Following the electronic permittivity of AlN (wurtzite) as the biaxial strain in the (0001) plane changes, up to the target value

Here the task is to find which biaxial strain in the (0001) plane gives AlN (wurtzite) an electronic permittivity of 4.53, within 0.01, and PBE+D4 calculations in VASP 6.6.1 do the work. What we have to work with is a fixed set of settings, namely 0, +1.2, +2.4 and +3.6 %.

First we try 0 %. That gives 4.50. An extreme setting was tried first, and its value is too low. The search therefore moves to the remaining side, starting with +1.2 %, which yields 4.53. This lands close enough to 4.53, so we are done after two runs.